Steering the strain normal to the plane of TiCrN2 (P4/mmm) with the biaxial strain in the (110) plane

At what biaxial strain in the (110) plane does the strain normal to the plane of TiCrN2 (P4/mmm) reach 0.54 %, within 0.10 %? Calculations with LDA in SIESTA 5.4.2 answer the question. The calculations could be run only at -2.4, -1.2, +1.2 and +2.4 %.

A first run at +2.4 % returns −0.97 %.

The value stands too low at this point. Because a crystal that is stretched in a plane usually gets thinner across it, the right move is clear. The search goes to −1.2 %. There it finds 0.49 %.

That is within the tolerance, so the search ends here.